At what pressure does Co2PtMo (I4/mmm) reach a change in volume per atom of -3.518 %, to within 0.100 %? Calculations with PBEsol in VASP 6.6.1 answer this. The runs are restricted to 2.5, 5, 7.5 and 10 GPa. No other settings can be used.

The first run, at 7.5 GPa, gives -2.655 %. This is above the target. With only one point, the direction is not yet clear, so we try 10 GPa next, which gives -3.454 %. The target is reached at 10 GPa, with a value of -3.454 %. The search took two runs.